Our task is to find, among 13 films with (110) faces, a crystal whose ionisation energy is 4.8 eV, within 0.1 eV. Each candidate is calculated in turn with HSE03, using VASP. The atomic positions and cell shapes come from an earlier relaxation with PBE.

Below is the band gap of each candidate, taken from earlier calculations.

```
candidate       crystal structure                     film  band gap (eV)
BN(110)               zinc blende                    7.7 Å           3.60
ZnGeP2(110)                 I-42d                    3.9 Å           1.84
TiS2(110)                  Pca2_1                   12.7 Å           1.24
RbKIBr(110)                P4/mmm                   10.6 Å           4.78
Mg4SnPb(110)                    –  10 Å, Sn at the surface           0.25
Sb4Te3Se3(110)               C2/m                   14.0 Å           0.87
YScN2(110)                 P4/mmm                    4.7 Å           1.24
GaSb(110)             zinc blende                    6.6 Å           0.54
InSb(110)             zinc blende                    9.4 Å           1.13
CdBiS2Br(110)                C2/m                    7.8 Å           2.67
Ga2SbP(110)                Pmn2_1                   10.7 Å           1.35
InCuTe2(110)                I-42d                    8.9 Å           1.26
Li3As(110)                  Fm-3m                   10.8 Å           1.44
```

We let earlier results for films with (110) faces guide the choice. In those, a larger band gap mostly came with a higher ionisation energy.

We begin with BN(110), for which the calculation gives 7.4 eV.

Too high, then, and so the next candidate should have a smaller band gap. We take Sb4Te3Se3(110) (0.87 eV) and find 5.2 eV.

Joining the last two results by a straight line, we expect the target at a band gap near 0.37 eV. The closest remaining candidate is Mg4SnPb(110) (0.25 eV), which gives 3.7 eV.

A straight line through the last two results puts the target at a band gap of about 0.70 eV. Among the crystals left, GaSb(110) comes nearest, with 0.54 eV, and it gives 4.9 eV.

This value is within the tolerance, so this crystal is the one we wanted.